The task here is to find the biaxial strain in the (001) plane that brings the volume per atom of HfTiO4 (I-4m2) to 12.537 Å³, with a tolerance of 0.020 Å³. The answer comes from calculations with PET-MAD-S 1.6 using UPET 0.3.1. Calculations are available only at the following settings: -2.4, -1.2, 0, +1.2 and +2.4 %.

The search begins at 0 %, where the result is 12.705 Å³. The value so far is too high. Since stretching a crystal usually gives it more volume, the next setting should lie on the side this indicates, so we try -1.2 %. It gives 12.610 Å³.

A straight line through the last two runs reaches the target at about -2.1 %. The nearest available setting is -2.4 %, which gives 12.525 Å³. With this, the target of 12.537 Å³ is met within the tolerance, and the search is complete.